The aim is to find which of 14 crystals that contain silicon has a longitudinal speed of sound of 8.2 km/s, to within 0.2 km/s. The longitudinal speed of sound is calculated for one candidate at a time with PET-OMAD-S in UPET 0.3.1.

Each candidate's mean atomic mass is known beforehand and is given in the table below.

| candidate | mean atomic mass (u) |
|---|---|
| Zr2Pd12Si3Ge (P-6) | 90 |
| RuSiO4 (I4_1md) | 32 |
| Pd4Si3Ge (Pm) | 73 |
| RuWSi2 (Heusler) | 85 |
| Ta3NbSiC3 (Immm) | 87 |
| Ir3Si2 (P-3m1) | 127 |
| Si4GeSnC4 (Cm) | 35 |
| Si7GeC8 (R3m) | 23 |
| LaIr2Si2 (I4/mmm) | 116 |
| Si6Ge5Sn (Cm) | 54 |
| MoSi2 (I4/mmm) | 51 |
| TaMoSi (Fmmm) | 102 |
| CaRh2Si2 (I4/mmm) | 60 |
| WSiC2 (R3m) | 59 |

Earlier results for crystals that contain silicon show that those with a higher mean atomic mass mostly have a lower longitudinal speed of sound, and this guides the choice of candidates. Starting with CaRh2Si2 gives a longitudinal speed of sound of 6.0 km/s. Since the result is below the target, Si7GeC8 is chosen next for its lower mean atomic mass of 23 u. Its result is 11.0 km/s. Linear estimate from the last two results: mean atomic mass about 44 u. Closest remaining candidate: MoSi2, at 51 u. Result: 8.1 km/s. This crystal is therefore the one being looked for.